At which number of layers does WSe2 (P6_3/mmc) reach an ionisation energy of 5.226 eV, within 0.009 eV? This is determined by calculations with rev-vdW-DF2 in CP2K. The data set contains runs at 1, 2, 3 and 4 layers and at no other settings.

The first run, at 2 layers, gives 5.170 eV.
Below target, direction unknown. Next run at 1 layer: 5.226 eV.
The result matches 5.226 eV within the tolerance. The search ends after two runs.